# Which value of the biaxial strain in the (0001) plane gives GaSe (R3m) the required density

Let us find the biaxial strain in the (0001) plane at which GaSe (R3m) reaches a density of 5.042 g/cm³, to within 0.010 g/cm³. We try settings one at a time, calculating each with GPAW 26.7.0 at the r2SCAN+D3(BJ) level. Only the settings -1.2, 0, +1.2 and +2.4 % are open to us, so we work with these.

Our first try is at +1.2 %, and it comes out at 4.964 g/cm³. With the result too low, we use a piece of physics: stretching a crystal usually lowers its density. That puts the next setting at 0 %, and the calculation gives 5.045 g/cm³. That is within the tolerance of the target, so no further runs are needed.